### Screening crystals that contain scandium for a target effective electron mass

One candidate at a time, the effective electron mass is calculated with PBEsol in VASP until one of 11 crystals that contain scandium gives 0.59 mₑ within 0.07 mₑ. The structures used here were first relaxed with PBE.

Known minimum direct gap per candidate, taken from previous calculations:

```
candidate   structure  minimum direct gap (eV)
Sc2AlGaO6          R3                     4.40
LaSc2AlO6        P3m1                     3.10
Sc2AlInO6          R3                     3.79
ScAl2InN4          Pm                     2.08
Sc2P3H3O9      P6_3/m                     4.66
La2ScAlO6      P4/mmm                     2.82
Sc4InN5          C2/m                     1.31
Sc3Al2InN6       P4mm                     0.37
Y2ScInN4          R3m                     1.46
YScInN3          P3m1                     1.98
ScGaO3           C2/m                     3.84
```

For crystals that contain scandium, minimum direct gap and effective electron mass have mostly risen together in earlier results: a larger minimum direct gap, a larger effective electron mass. Candidates are picked accordingly. The first candidate, YScInN3, gives 0.47 mₑ. A larger minimum direct gap should raise the result. Candidate ScAl2InN4 (2.08 eV) gives 0.25 mₑ. The value for ScAl2InN4 went the wrong way. The minimum direct gap is evidently not the only factor. Since the value is below the target, La2ScAlO6 follows, with its larger minimum direct gap of 2.82 eV. It gives 0.59 mₑ. This crystal meets the target within tolerance, found after three runs. End of search.